### A crystal with the target band gap among crystals of space group P3m1 that contain oxygen

Which of 13 crystals of space group P3m1 that contain oxygen has a band gap of 1.793 eV, within 0.100 eV? To answer this, I calculated the band gap of one candidate after another with PBE in CP2K.

For reference, the candidates and their volume per atom, known from earlier calculations, are:

| candidate | volume per atom (Å³) |
|---|---|
| YAgTeO | 23.6 |
| Ba2SO | 35.7 |
| LiVSO | 11.6 |
| ScBiO3 | 14.0 |
| BaSrMnSnO6 | 15.6 |
| NbVCO | 10.3 |
| YInO3 | 13.4 |
| LaTiBi2O6 | 15.0 |
| AlWCO | 11.8 |
| Ti3SnO8 | 26.0 |
| K3CrAgSeO8 | 17.2 |
| ZnCdO2 | 14.7 |
| LiYSeO | 19.3 |

For crystals of space group P3m1 that contain oxygen, earlier calculations show that the band gap mostly rises with the volume per atom: a larger volume per atom usually comes with a larger band gap. This guided my choice. For the first candidate, K3CrAgSeO8, the calculation gives 2.393 eV. Since the result exceeds the target, the next candidate has a smaller volume per atom. I took YInO3 (13.4 Å³) and obtained 1.750 eV. With this result, the crystal meets the target value 1.793 eV, and no further candidates were needed.